## Choosing the pressure that gives CuAgCl2 (R3m) a target lattice parameter a

Here is a search problem. For CuAgCl2 (R3m), at which pressure does the lattice parameter a come to 3.858 Å within 0.020 Å? The runs use PBE in VASP. Keep in mind that results can be obtained for 0, 1.5, 3 and 6 GPa only, so those are the settings we can check.

At 0 GPa, the first calculation gives 3.941 Å.

With the result too high, we use a piece of physics: pressure usually shortens the lattice parameters. That puts the next setting at 3 GPa, and the calculation gives 3.767 Å.

Drawing a straight line through the last two points, we expect the target near 1.4 GPa. We run the closest setting, 1.5 GPa, and get 3.857 Å.

This meets the target of 3.858 Å within the tolerance, which took three runs in all.